For GeSiC2 (C2/m), the pressure giving a density of 4.51 g/cm³ within 0.01 g/cm³ is sought through GFN1-xTB calculations in tblite. We considered exclusively the values 0, 1.5, 3 and 6 GPa.

The first run, at 0 GPa, gives 4.41 g/cm³.

The value so far is too low. Since pressure raises the density, the next run uses 3 GPa and gives 4.51 g/cm³. Agreement with the target of 4.51 g/cm³ is within the tolerance, which concludes the search after two runs.